For 13 crystals that contain arsenic, the question is which one reaches a Debye temperature of 271 K within 10 K. One candidate after another is calculated with LDA, using CP2K 2026.2. Earlier calculations give the volume per atom of each candidate, as listed below.

| candidate | volume per atom (Å³) |
|---|---|
| Al2AsP (P3m1) | 21.137 |
| Al2Ga2SbAs3 (Cmm2) | 23.668 |
| AlGa2As3 (P3m1) | 22.248 |
| Al3SbAs2 (P3m1) | 24.273 |
| Al2AsP (P-4m2) | 21.127 |
| Al3BAs2P2 (Fmm2) | 18.596 |
| AlGa2SbAs2 (P3m1) | 24.133 |
| Al3As2P (I-4m2) | 21.520 |
| Al4As3P (P3m1) | 21.722 |
| Ga3SbAs2 (I-4m2) | 24.014 |
| AlB3As2P2 (Fmm2) | 14.249 |
| In4SbAs3 (P-43m) | 29.119 |
| In2AsP (P3m1) | 26.228 |

Guided by earlier results for crystals that contain arsenic, in which a larger volume per atom mostly came with a lower Debye temperature, the search picks its candidates accordingly.

As a starting point, In4SbAs3 is calculated, giving a Debye temperature of 229 K.

Because the last result is too low, In2AsP is chosen next for its smaller volume per atom, 26.228 Å³. It yields 265 K.

Since its value falls within the tolerance, this crystal is the one sought.